To locate the strain along [001] under uniaxial stress giving a uniaxial stress of 8.467 GPa (within 1.000 GPa) for Ti4CN3 (P4/mmm), a series of PBE calculations was run in ABINIT 10.8.3. The grid of settings comprised -2, -1, +1 and +2 % only.

At -2 %, the initial calculation yielded -11.004 GPa.

The run so far had given a value that was too low. The next setting, -1 %, was taken on the side indicated because more stretching needs more tensile stress. It yielded -5.213 GPa.

A linear estimate from the last two runs placed the target near +1.4 %, so the next run was made at +1 %, the closest available setting. It gave 4.773 GPa.

A straight line through the last two runs reached the target at about +1.7 %. The nearest available setting was +2 %, which gave 9.142 GPa.

This was within the tolerance, and the search ended.